The search covers 10 crystals that contain tungsten, with the aim of finding a volume per atom of 15.56 Å³ (tolerance 0.30 Å³). Candidates were calculated one after another with PBEsol in ABINIT. The candidates and their known values of mean atomic mass are given in the table below.

| candidate | mean atomic mass (u) |
|---|---|
| NiW3 (Cu3Au type) | 152.6 |
| AlW (Cmme) | 105.4 |
| SrWO4 (I4_1/a) | 55.9 |
| TaNbW2 (F-43m) | 160.4 |
| VWN2 (P-6m2) | 65.7 |
| WSiC2 (P6_3mc) | 59.0 |
| TiCo6W (P-6m2) | 73.2 |
| WMoB4 (P-3m1) | 53.8 |
| VW2MoC4 (Pmm2) | 70.3 |
| RuWC2 (P3m1) | 77.2 |

The choice of candidates relied on earlier results for crystals that contain tungsten, in which the volume per atom is mostly larger where the mean atomic mass is higher.

Starting with WSiC2, the volume per atom comes out as 11.54 Å³. This is below the target, so a crystal with a higher mean atomic mass was chosen next: AlW, whose mean atomic mass is 105.4 u. It gives 15.59 Å³. This crystal is the one sought, and the search ends after two runs.